Searching among crystals that contain gallium for a given band gap

Among 12 crystals that contain gallium, which reaches a band gap of 2.32 eV to within 0.10 eV? GPAW 26.7.0 calculations with RPBE, one candidate at a time, will tell. Structures were relaxed beforehand with PBEsol. The mean atomic mass of each candidate, known beforehand, is listed below.

| candidate | structure | mean atomic mass (u) |
|---|---|---|
| GaAuSn | I4mm | 128 |
| AlGaInN3 | P3m1 | 42 |
| Ga3AlAs4 | Pm | 67 |
| Ga2In2SbP3 | Amm2 | 73 |
| Y2AlGaO6 | P-6m2 | 37 |
| Al3GaO6 | R3 | 25 |
| AlGa2InO6 | P-3m1 | 38 |
| GaInAs2 | R-3m | 84 |
| AlGa2In3As3P3 | Cm | 69 |
| GaInSbAs | Pmm2 | 95 |
| GaIn2Sb3 | I-4m2 | 111 |
| Al2GaIn3As3P3 | Cm | 65 |

In earlier results for crystals that contain gallium, mean atomic masses and band gaps mostly move in opposite directions: a higher mean atomic mass, a smaller band gap. The selection follows this trend. The first candidate is Y2AlGaO6, with a band gap of 3.13 eV. Above the target. Next is AlGaInN3, whose mean atomic mass is higher at 42 u, with a result of 0.56 eV. Since that is too low, AlGa2InO6, with a lower mean atomic mass of 38 u, is next. Result: 2.32 eV. That is the crystal sought. Search complete after three runs.